The question is simple to state: what biaxial strain in the (0001) plane gives NaLiS2 (P3m1) a mean nearest-neighbour distance of 2.4577 Å, to within 0.0007 Å? Calculations with PBEsol in VASP provide the answer. The settings at which I am able to carry out runs are 0, +0.5, +1 and +1.5 %.

I start with a run at 0 % and obtain 2.4428 Å. My result is too low at this point. Since stretching a crystal usually moves its atoms apart, the next setting should be +0.5 %. It gives 2.4477 Å. A straight line through the last two runs reaches the target at about +1.52 %. The nearest setting available is +1.5 %, which gives 2.4574 Å. That meets the tolerance, and the search is complete.